### Selection of a crystal by mean nearest-neighbour distance from crystals that contain potassium

Among 10 crystals that contain potassium, one with a mean nearest-neighbour distance of 3.2832 Å, within 0.0500 Å, was sought. Candidates were calculated one after another with optB88-vdW in VASP.

Known values of the mean atomic mass for the candidates were as follows.

```
candidate         structure  mean atomic mass (u)
KGa9Co2              P6/mmm                    65
KMgF3      cubic perovskite                    24
K3NaS2O8              P-3m1                    24
KAuBr2                P-3m1                    99
K2PtC2                P-3m1                    59
KCdF3      cubic perovskite                    42
KTlBr2                P-3m1                   101
K3Sb                  Fm-3m                    60
KLiNb2O6                 R3                    33
KFeF3                P4/mmm                    30
```

For crystals that contain potassium, earlier results indicated that the mean nearest-neighbour distance was mostly larger when the mean atomic mass was higher. Candidates were picked on that basis.

The first calculation, for KFeF3, returned 2.2201 Å.

Since the value fell short of the target, KGa9Co2 was chosen for its higher mean atomic mass of 65 u. Its result was 2.5455 Å.

Too low. A higher mean atomic mass was sought, and KTlBr2, at 101 u, gave 3.2936 Å.

It matched 3.2832 Å within the tolerance, which identified it as the crystal looked for. The search took three runs.